## Finding the strain along [010] under uniaxial stress that gives NbWMo2S8 (Cm) a chosen transverse strain

We look for the strain along [010] under uniaxial stress that brings the transverse strain of NbWMo2S8 (Cm) to 0.3 % within 0.1 %, using PBE+D3(BJ) in GPAW. Only -2.4, -1.2, +1.2 and +2.4 % are available as settings for the runs.

We start at +2.4 % and obtain -0.5 %. We know that a crystal that is stretched in one direction usually shrinks across it. With the current value too low, this points to -1.2 %, which yields 0.2 %. The result meets the target 0.3 % within the tolerance, and we stop here after two runs.